### Searching crystals that contain molybdenum for a target density of states near the Fermi level

The candidates are 11 crystals that contain molybdenum, and the target is a density of states near the Fermi level of 0.32 states/eV per atom, within 0.02 states/eV per atom. Calculations with PBE in the unnamed plane-wave code treat them one at a time. For each candidate, the mean nearest-neighbour distance is known from earlier calculations and appears in the following table.

| candidate | mean nearest-neighbour distance (Å) |
|---|---|
| Zr2NbMoC4 (C2/m) | 2.25 |
| Ta2Mo3 (Fmmm) | 2.73 |
| Ta3Mo3N4 (P4mm) | 2.18 |
| Ru6WMo (P-6m2) | 2.70 |
| WMoN2 (Imm2) | 2.17 |
| Hf2TiMoSi4 (Pmm2) | 2.65 |
| AlMo (Cmmm) | 2.69 |
| Mo2SiGe (P2_1) | 2.47 |
| Cr2MoN3 (Immm) | 2.06 |
| Ti2NbRu4Mo (Pmmm) | 2.66 |
| MoO2 (rutile) | 2.01 |

Within crystals that contain molybdenum, those with a larger mean nearest-neighbour distance have mostly shown a higher density of states near the Fermi level in earlier results, and the selection follows this rule.

First, Cr2MoN3 is calculated, giving a density of states near the Fermi level of 0.39 states/eV per atom. The value is too high, which points to a smaller mean nearest-neighbour distance. The next candidate, MoO2 at 2.01 Å, gives 0.31 states/eV per atom. This is the crystal that matches 0.32 states/eV per atom, found after two runs.